### Finding a wanted band gap among crystals that contain lead

The search covers 11 crystals that contain lead. The goal is a band gap of 2.9 eV within 0.1 eV, calculated for each candidate in turn with HSE06 in VASP 6.6.1. You start from structures that were already relaxed with PBE+D3(BJ). The table gives the mean atomic mass, already known, for every candidate.

| candidate | mean atomic mass (u) |
|---|---|
| ZnPbI4 (R-3m) | 130 |
| SnPbBr6 (R3) | 101 |
| ZnPbTeSe (R3m) | 120 |
| SiPbN2 (P3m1) | 66 |
| ZnPbTe2 (P6_3mc) | 132 |
| SrPbAsI (Pmm2) | 124 |
| HgPbI4 (R-3m) | 153 |
| PbI2 (CdI2 type) | 154 |
| ZrPbN2 (P3m1) | 82 |
| PbI2 (R-3m) | 154 |
| GePbCO (P3m1) | 77 |

For crystals that contain lead, previous calculations show that mean atomic mass and band gap mostly rise together. A higher mean atomic mass thus points to a larger band gap, and we choose accordingly.

You start with SrPbAsI, which gives 0.7 eV.

The result lies below the target. You move to a higher mean atomic mass and pick PbI2 (CdI2 type) (154 u), which yields 2.9 eV.

That matches the target of 2.9 eV, and the search ends after two runs.